**Screening films with (110) faces by ionisation energy**

Among 12 films with (110) faces, I looked for one with an ionisation energy of 2.9 eV, within 0.1 eV, calculating the ionisation energy with LAK in VASP for one candidate at a time. The crystal structures had been relaxed beforehand with r2SCAN. For each candidate, the band gap has been calculated previously and is given in the following table.

```
candidate,crystal structure,film,band gap (eV)
HgS(110),zinc blende,10.4 Å,0.89
SrCaTe2(110),P4/mmm,19.4 Å,2.28
AlN(110),rock salt,15.7 Å,1.75
LiCl(110),rock salt,14.3 Å,5.83
ZnO(110),rock salt,9.1 Å,0.54
AlPO4(110),C222_1,10.2 Å,5.91
ZnS(110),zinc blende,7.7 Å,3.27
TaAlO4(110),I4_1md,4.6 Å,4.41
CaC2(110),I4/mmm,13.5 Å,1.97
BSi2As(110),I-42d,3.6 Å,0.45
GaP(110),zinc blende,7.7 Å,1.78
NbN(110),I4_1md,7.1 Å,0.22
```

Among films with (110) faces, a larger band gap has mostly gone together with a higher ionisation energy in earlier results, and this guided the search.

I began with SrCaTe2(110), whose ionisation energy came out as 4.8 eV. This value is too high. A smaller band gap was called for, so I chose NbN(110), at 0.22 eV, which gave 2.8 eV. The search can stop here, as this crystal matches the target value, 2.9 eV.